Progress on screening crystals that contain strontium by formation energy

This search goes through 14 crystals that contain strontium looking for a formation energy of -2.583 eV/atom, within 0.060 eV/atom. We run PBEsol in VASP on one candidate at a time.

From previous calculations we know the volume per atom for every candidate. Here they are:

```
candidate    structure  volume per atom (Å³)
Sr2RhO4         I4/mmm                 13.44
SrTa2Ag2Te7     I4/mmm                 29.33
Sr2VMnO6        P4/mmm                 11.01
Sr2TaGaO6       P4/mbm                 12.25
SrCaZrPtO6        Pmmm                 13.03
SrZrS2F2          P4mm                 15.91
Sr2CaMoO6        Fm-3m                 13.90
SrPbF4            R-3m                 16.52
Sr2TiBr2N2      I4/mmm                 19.56
SrSO3           P2_1/m                 13.92
Sr3ZrSn2O9        Cmmm                 13.66
BaSrNCl            R3m                 24.75
RbSrCO3F         P-6m2                 16.44
Sr2CuS3           Immm                 22.85
```

We lean on earlier results for crystals that contain strontium, in which a larger volume per atom mostly goes together with a higher formation energy.

The search opens with RbSrCO3F. Its formation energy is -2.493 eV/atom. Too high. Going to a smaller volume per atom, we tried SrZrS2F2 (15.91 Å³) and got -2.583 eV/atom. This is the one we were looking for, found after two runs.